**Search among crystals that contain bismuth for a set elastic constant C33**

The search covers 10 crystals that contain bismuth, and ends when a candidate with an elastic constant C33 of 160.3 GPa, within 7.0 GPa, is found. Each SevenNet-l3i5 calculation is done in SevenNet.

For reference, the table below lists the formation energy of every candidate from previous calculations.

\begin{tabular}{lr}
\hline
candidate & formation energy (eV/atom) \\
\hline
AlGaBi2 (P3m1) & 0.055 \\
TlBiSeO (P4/mmm) & -0.223 \\
AgBiTeO (P4/nmm) & -0.593 \\
NaBiTeO (P4/nmm) & -0.790 \\
CuBiO3 (R-3c) & -0.749 \\
Al4GaBi3O12 (R3) & -2.105 \\
LuScBi2O6 (P3m1) & -2.262 \\
Li2NbBiS6 (R3) & -0.608 \\
KBiO2 (R-3m) & -1.313 \\
CsZr2BiO6 (P4/mmm) & -2.399 \\
\hline
\end{tabular}

Candidates are picked using a trend seen in earlier results for crystals that contain bismuth, where a higher formation energy mostly goes with a lower elastic constant C33.

The search starts with Li2NbBiS6, which gives 43.3 GPa.

Since this lies below the target, the next candidate is Al4GaBi3O12, with a lower formation energy of -2.105 eV/atom. It gives 243.4 GPa.

A linear estimate from the last two results points to a formation energy of roughly -1.483 eV/atom. The closest remaining candidate is KBiO2, at -1.313 eV/atom, which gives 91.0 GPa.

The search ended without a match. Going by the results so far and the rule that guided the search, the wanted crystal should have a formation energy between -2.105 eV/atom and -1.313 eV/atom, but none of the untried candidates falls within that range. The closest result was that of KBiO2, at 91.0 GPa.